We're looking through 10 films with (0001) faces for a surface energy of 1.0 J/m², with a tolerance of 0.1 J/m². The surface energy of each candidate is calculated with PET-OMat-S+D3(BJ) in UPET as we go. The table below lists the mean nearest-neighbour distance of each candidate, known from earlier calculations.

```
candidate       crystal structure    film  mean nearest-neighbour distance (Å)
Rh2O3(0001)                  R-3c   7.0 Å                                 1.97
Gd2O3(0001)                 P-3m1   5.8 Å                                 2.32
CaMg2Bi2(0001)              P-3m1  22.8 Å                                 2.96
Lu2O3(0001)                 P-3m1  17.3 Å                                 2.21
Sc2O3(0001)                 P-3m1  22.2 Å                                 2.11
Ge3N4(0001)                P6_3/m   7.7 Å                                 1.81
B6As(0001)                   R-3m   7.9 Å                                 1.74
Al2O3(0001)                  R-3c   4.4 Å                                 1.75
Si3N4(0001)                P6_3/m   5.9 Å                                 1.67
LaCl3(0001)                P6_3/m   4.4 Å                                 2.80
```

We can lean on earlier results here. For films with (0001) faces, a larger mean nearest-neighbour distance mostly comes with a lower surface energy. First up is CaMg2Bi2(0001), at 0.7 J/m². The result lies below the target. The next candidate therefore has a smaller mean nearest-neighbour distance, namely LaCl3(0001) at 2.80 Å, and gives 0.3 J/m². That didn't go as expected. With LaCl3(0001) we landed further from the target, so clearly the mean nearest-neighbour distance isn't all that matters. The next candidate, Gd2O3(0001), has a smaller mean nearest-neighbour distance of 2.32 Å, chosen because the last result was too low. Its result is 1.0 J/m². So the search is over, since this crystal is the one being looked for.